I want to find which of 12 crystals of space group Amm2 that contain antimony has a density of 5.362 g/cm³, within 0.070 g/cm³. I calculate the density one candidate at a time with LDA in VASP.

Below are the candidates with their known mean atomic mass.

\begin{tabular}{lr}
\hline
candidate & mean atomic mass (u) \\
\hline
Ga4Sb3N & 82.3 \\
AlIn3Sb4 & 107.3 \\
VSbO5 & 36.1 \\
Ga2In2SbAs3 & 89.5 \\
Ga3InSb2As2 & 89.7 \\
In4Sb3N & 104.8 \\
Al2In2SbAs3 & 78.8 \\
Ag2AuSb3 & 129.7 \\
InSbTe3 & 123.9 \\
Al4Sb3N & 60.9 \\
Ga4SbP3 & 61.7 \\
AlGa3Sb4 & 90.4 \\
\hline
\end{tabular}

Among crystals of space group Amm2 that contain antimony, a higher mean atomic mass has mostly gone with a higher density in earlier results, so I let that guide which candidate to try. My first calculation is for Al4Sb3N. The result is 4.460 g/cm³. That is too low, so I take a crystal with a higher mean atomic mass: Al2In2SbAs3, with 78.8 u. It gives 4.965 g/cm³. The last two results define a straight line that reaches the target at a mean atomic mass of about 92.9 u. Of the candidates not yet calculated, AlGa3Sb4 (90.4 u) is closest, and its result is 5.352 g/cm³. The result is close enough to 5.362 g/cm³, which makes this the crystal I was after.